Exercise: screening crystals of space group P3m1 by band gap

The task is to find, among 9 crystals of space group P3m1, one whose band gap is 2.5 eV to within 0.1 eV. Each candidate is calculated in turn with WC in FLEUR. The crystal structures used here had been relaxed beforehand with PBEsol. The mean atomic mass is already known for every candidate, as listed below.

| candidate | mean atomic mass (u) |
|---|---|
| Al2InSb3 | 89 |
| GaInAsP | 73 |
| YScInN3 | 48 |
| AlNiCu | 50 |
| CaMg2BiP | 66 |
| Al2GaN3 | 28 |
| ScAlGaN3 | 31 |
| CuAgPdBi | 122 |
| ScInN2 | 47 |

Since earlier results for crystals of space group P3m1 show the band gap mostly falling as the mean atomic mass rises, we choose candidates with this in mind. The first candidate is ScInN2, and its band gap comes out as 1.4 eV. The result is below the target. The next candidate should have a lower mean atomic mass, so we take Al2GaN3 (28 u) and obtain 2.9 eV. From a straight line through the last two results we estimate a mean atomic mass of 33 u. The nearest candidate left is ScAlGaN3, with 31 u, giving 2.5 eV. This is the crystal we were looking for, so the search ends after three runs.